The aim was a density of 4.5 g/cm³ for BeSe (zinc blende), to within 0.1 g/cm³, by adjusting the pressure. The calculations used PBEsol in Quantum ESPRESSO. Runs are possible at 0, 4, 8 and 12 GPa and at no other settings.

At 8 GPa, the calculation gives 4.7 g/cm³.

Because pressure raises the density, and the current value is too high, the appropriate next step is 4 GPa. The run there gives 4.5 g/cm³. The result is within the tolerance, which ends the search after two runs.